## Screening crystals that contain zinc for a given effective electron mass

Aim: among 14 crystals that contain zinc, find one with an effective electron mass of 0.05 mₑ (tolerance 0.01 mₑ). Each candidate is calculated in turn with PBE, using VASP.

From previous calculations, the band gap of each candidate is as follows.

```
candidate       structure  band gap (eV)
Mg5ZnSe6               R3           2.27
Na2ZnSe2             Ibam           1.80
HfZn4Si2GeN8           P1           2.37
ZnCd2Te2Se           P3m1           0.37
Mg8ZnCdO10           R-3m           2.23
ZnO                P6_3mc           0.65
MgZn2Cd3Hg2Te8         C2           0.48
Mg3Zn3Hg2Se4S4         P1           1.10
Zn5Te2SeS2          I-4m2           0.91
Li4Zn3CdAs4         P-43m           0.34
Zn4Cd4TeSeS6         Fmm2           0.81
Zn3TeSe2             Imm2           0.90
ZnIn2GeO6             R-3           1.15
Zn5TeSeS3            Imm2           0.95
```

Guide for the search: among crystals that contain zinc, the band gap and the effective electron mass have mostly risen together in earlier results, a larger band gap going with a larger effective electron mass.

The first crystal calculated is Na2ZnSe2, giving 0.18 mₑ. Result above target. Next candidate ZnIn2GeO6, whose band gap of 1.15 eV is smaller. It gives 0.17 mₑ. Going to a smaller band gap because the value is too high: MgZn2Cd3Hg2Te8, band gap 0.48 eV, result 0.05 mₑ. This crystal meets the target of 0.05 mₑ. Search ended after three runs.